## Target lattice parameter a of Cd4SeS3 (P3m1) and the corresponding pressure

The question is at which pressure the lattice parameter a of Cd4SeS3 (P3m1) comes to 4.09 Å, within 0.01 Å. It was answered by calculations with PET-OMat-S using UPET. No settings other than 0, 2, 4 and 8 GPa can be used in the calculations.

Initially, a value of 4.25 Å was obtained at 0 GPa. The result up to this point was too high. This, together with the fact that pressure usually shortens the lattice parameters, led to 2 GPa being calculated next, and 4.20 Å was obtained. According to a straight line through the two latest results, the target lies at about 6.4 GPa. At 8 GPa, the nearest possible setting, 4.08 Å was obtained. The value agrees with the target of 4.09 Å within the tolerance, and the search was therefore stopped after three runs.